Finding a crystal with the wanted effective electron mass among crystals of space group P31m

The question is which of 10 crystals of space group P31m has an effective electron mass of 0.440 mₑ, within 0.010 mₑ. I calculated candidates one at a time using PBE in GPAW.

The table below gives the minimum direct gap of each candidate, taken from earlier calculations.

\begin{tabular}{lr}
\hline
candidate & minimum direct gap (eV) \\
\hline
Zn6Te3SeS2 & 0.3 \\
Si6GeC5 & 1.6 \\
Cd6TeSe2S3 & 0.5 \\
Mg3Cd3Te2SeS3 & 1.0 \\
Na2LiGa3Se3S3 & 1.3 \\
Na2SO & 1.6 \\
Si5GeC6 & 2.4 \\
MgZn5O6 & 1.1 \\
Cd6Te2SeS3 & 0.3 \\
Na2SeO & 1.2 \\
\hline
\end{tabular}

In earlier results for crystals of space group P31m, the effective electron mass is mostly larger when the minimum direct gap is larger. This trend guides the choice.

1. The first candidate is Na2SeO, and its effective electron mass comes out as 0.418 mₑ.
2. Below the target, so I went to a larger minimum direct gap. Na2LiGa3Se3S3 (1.3 eV) gives 0.447 mₑ.

This crystal is the match, and the search is finished after two runs.